Picking a crystal with a set elastic constant C33 from crystals of space group P4/mmm

The aim is to find, among 9 crystals of space group P4/mmm, a crystal with an elastic constant C33 of 665.1 GPa within 20.0 GPa. Candidates are calculated one after another with PBEsol in the unnamed plane-wave code. Below, the mean nearest-neighbour distance of each candidate is given as found in earlier calculations.

| candidate | mean nearest-neighbour distance (Å) |
|---|---|
| ZrHfCO | 2.2792 |
| InAg2Au | 2.8772 |
| Al2CuPt | 2.6187 |
| InAlN2 | 2.2044 |
| Ti3NbCu2 | 2.6728 |
| Al5FeCu4 | 2.5160 |
| HfMoSi4 | 2.6270 |
| TiAl2Co | 2.5345 |
| HfTi2NbN4 | 2.1390 |

For crystals of space group P4/mmm, earlier results suggest that the mean nearest-neighbour distance and the elastic constant C33 tend to move in opposite directions. Candidates with a larger mean nearest-neighbour distance are therefore expected to have a lower elastic constant C33.

We start with Al5FeCu4, which gives 170.9 GPa.

The result lies below the target. The next candidate therefore has a smaller mean nearest-neighbour distance: HfTi2NbN4, at 2.1390 Å, which gives 651.8 GPa.

This crystal is the one that was looked for, and the search ends here.